## Which of the crystals of space group P-6m2 has the wanted volume per atom

The task here is to find, among 13 crystals of space group P-6m2, a crystal whose volume per atom is 28.356 Å³ within 0.700 Å³. Each candidate is calculated in turn with optB88-vdW in CP2K 2026.2.

As a guide, the following table lists the known mean atomic mass of each candidate.

| candidate | mean atomic mass (u) |
|---|---|
| GaInS2 | 62.17 |
| TaMo3S8 | 60.44 |
| ReSnSe4 | 103.47 |
| Sc2AlBi3 | 123.97 |
| W3MoTe2Se6 | 114.71 |
| Ta2CN | 96.98 |
| TaSnS4 | 71.32 |
| NbWTe4 | 131.19 |
| WMoTe2S2 | 99.85 |
| TaWSe2S2 | 97.81 |
| NbWS4 | 67.50 |
| NbWSe4 | 98.77 |
| Mg5ZnO6 | 23.57 |

To guide the choice, we rely on earlier results for crystals of space group P-6m2: in these, a higher mean atomic mass is mostly found together with a larger volume per atom.

The first candidate is Mg5ZnO6. Its volume per atom is 11.609 Å³.

We are below the target, so a crystal with a higher mean atomic mass comes next. For Sc2AlBi3, with 123.97 u, the value is 28.322 Å³.

The result agrees with the target within the tolerance, so the search ends with this crystal.